At which pressure does the band gap of AgPN2 (I-42d) reach 3.15 eV, within 0.01 eV? We answer this with mBJ calculations in VASP. Structures were taken from an earlier relaxation with r2SCAN. Only the settings 0, 4, 8, 12 and 16 GPa can be used.

First run: 0 GPa, giving 2.96 eV. The first run used a setting at one end of the range. Its result was too low. Only settings on one side remain, so the next run uses 4 GPa. It gives 3.02 eV. A straight line through the last two runs reaches the target at about 12.7 GPa. The nearest available setting is 12 GPa. It gives 3.11 eV. Drawing a straight line through the last two results gives about 15.6 GPa. At 16 GPa, the nearest setting, the result is 3.15 eV. This lies within the tolerance. The search stops here, after four runs.